### Pressure needed for a target mean nearest-neighbour distance of Sb3AsTe3Se3 (Cm)

Which pressure brings the mean nearest-neighbour distance of Sb3AsTe3Se3 (Cm) to 2.6981 Å, within 0.0004 Å? Calculations with PBE+D3(BJ), done in VASP, settle this. Runs are possible only at 0, 2, 4 and 6 GPa.

At 0 GPa, the first run gives 2.7070 Å.

The value is too high. We know that pressure usually brings the atoms closer together. So we move to 2 GPa. The result is 2.7057 Å.

The direction was right. The next run is at 4 GPa, further along. Result: 2.7027 Å.

Drawing a straight line through the last two results points to about 7.1 GPa. The next run is at 6 GPa, the nearest possible. It gives 2.6981 Å.

The setting 6 GPa gives 2.6981 Å, which meets the target. The search used four runs.